Exercise: tuning the mean nearest-neighbour distance of CdCu2GeSe4 (I-42m) through the biaxial strain in the (001) plane

The task is to find the biaxial strain in the (001) plane that brings the mean nearest-neighbour distance of CdCu2GeSe4 (I-42m) to 2.4458 Å, within 0.0010 Å. Each run is a calculation with r2SCAN in VASP 6.6.1. The allowed settings are -2, -1, 0, +1 and +2 %, and no others.

A first calculation at +2 % yields 2.4502 Å.

The value so far is too high. We know that stretching a crystal usually moves its atoms apart. This tells us which side to search. The next setting is +1 %, and it gives 2.4452 Å.

The tolerance is met. The search took two runs.

If we interpolate between the runs, the exact value 2.4458 Å lies at roughly +1.12 %.